This search looks for the strain along [001] under uniaxial stress that brings the volume per atom of Al6As2PN3 (Cm) to 15.15 Å³ within 0.01 Å³. All runs use PBEsol in Quantum ESPRESSO 7.5. The available settings are -4.5, -3, -1.5 and 0 %, and runs at settings in between are not possible.

Starting at 0 %, the calculation gives 15.24 Å³. So far the result is too high. It is known that stretching a crystal usually gives it more volume. Following this, the search moves to -3 % and obtains 15.07 Å³. From the last two runs, a straight line puts the target at about -1.6 %. Closest to that is -1.5 %, with a result of 15.16 Å³. The search is complete after three runs, since the value meets the tolerance.